Crystals of the Cu3Au type: locating a crystal with a prescribed density

To identify a crystal with a density of 9.7 g/cm³ (tolerance 0.3 g/cm³) among 10 crystals of the Cu3Au type, SevenNet-l3i5 calculations were run in SevenNet for one candidate at a time. Known values of the mean atomic mass for all candidates were as follows.

| candidate | mean atomic mass (u) |
|---|---|
| Cu3Pt | 96 |
| Fe3Pt | 91 |
| MnAu3 | 161 |
| AlPd3 | 87 |
| HfRh3 | 122 |
| FeNi3 | 58 |
| ZnCu3 | 64 |
| CoPd3 | 95 |
| AlFe3 | 49 |
| Sr3Ca | 76 |

For crystals of the Cu3Au type, previous results indicated that a higher mean atomic mass was mostly accompanied by a higher density. This trend was used to choose the next candidate.

The initial candidate, ZnCu3, gave a density of 8.6 g/cm³. As the last result was too low, the search moved to a higher mean atomic mass and took Sr3Ca (76 u), giving 2.5 g/cm³. For Sr3Ca, the value moved away from the target in spite of the rule of thumb. Other factors besides the mean atomic mass evidently played a role, and further candidates were calculated. As the last result was too low, the search moved to a higher mean atomic mass and took HfRh3 (122 u), giving 13.1 g/cm³. A straight line through the last two results placed the target at a mean atomic mass of about 107 u. Of the remaining candidates, Cu3Pt came closest (96 u) and gave 12.4 g/cm³. As the last result was too high, the search moved to a lower mean atomic mass and took AlPd3 (87 u), giving 9.6 g/cm³. This matched the target of 9.7 g/cm³ within the tolerance, so this crystal was the one being looked for.